We seek the biaxial strain in the (11-20) plane at which Ba2AuPtAs2 (P-6m2) has an in-plane stress of 0.70 GPa, to within 0.10 GPa. The in-plane stress is calculated with PET-MAD-S 1.6 using UPET 0.3.1. Consider only -1.5, -0.75, +0.75 and +1.5 %, since runs at any other setting are not possible here.

The first run, at +1.5 %, gives 1.34 GPa.

The current result is too high. It is known that more stretching needs more tensile stress. The search therefore moves to +0.75 %, which gives 0.71 GPa.

Since this agrees with the target 0.70 GPa within the tolerance, the search stops here.